Si4Ge4SnC (Cm): which biaxial strain in the (001) plane gives a density of 4.410 g/cm³, to within 0.007 g/cm³? Calculations with PBEsol in VASP should answer this. Calculations are limited to the settings -0.8, 0, +0.8 and +1.6 %.

Began at 0 % and got 4.509 g/cm³.

The result is too high, and stretching a crystal usually lowers its density. Moved to +0.8 % accordingly, which gives 4.461 g/cm³.

From a linear estimate the target lies at about +1.65 %. The run at +1.6 %, as near as is available, gives 4.414 g/cm³.

This is close enough to 4.410 g/cm³, so the search ends here, after three runs.